The question was which of 13 crystals that contain bismuth had a band gap of 2.31 eV, within 0.07 eV. The band gap was calculated with r2SCAN+rVV10 in VASP 6.6.1, one candidate at a time. Relaxation of the crystal structures had been carried out earlier, with rev-vdW-DF2.

The values of the mean atomic mass, known in advance for each candidate, are collected below.

| candidate | structure | mean atomic mass (u) |
|---|---|---|
| AlBiO3 | P4mm | 56.79 |
| BiFeO3 | P4mm | 62.56 |
| Ga2BiI | P-6m2 | 118.83 |
| Cr2BiIBr2 | Pmm2 | 99.95 |
| NaBiHN | R3m | 61.75 |
| Ba2Bi2Se5 | P-3m1 | 120.83 |
| BiSb3Te4Se2 | R3m | 124.26 |
| GeSnBi4Te8 | C2/m | 146.29 |
| CuBiNCl | R3m | 80.50 |
| SnBiSbSe4 | R3m | 109.33 |
| PbBi2Te2S2 | R3m | 134.93 |
| ScBiO3 | P4mm | 60.39 |
| GaGe2BiTe5 | P3m1 | 118.00 |

Earlier results for crystals that contain bismuth had shown that those with a higher mean atomic mass mostly had a smaller band gap, and this guided the choice.

For Ba2Bi2Se5, the first candidate, the band gap was 0.71 eV.

Since the result was too low, the search moved to AlBiO3, a crystal with a lower mean atomic mass of 56.79 u. Its value was 2.30 eV.

This crystal matched the target, and the search was complete after two runs.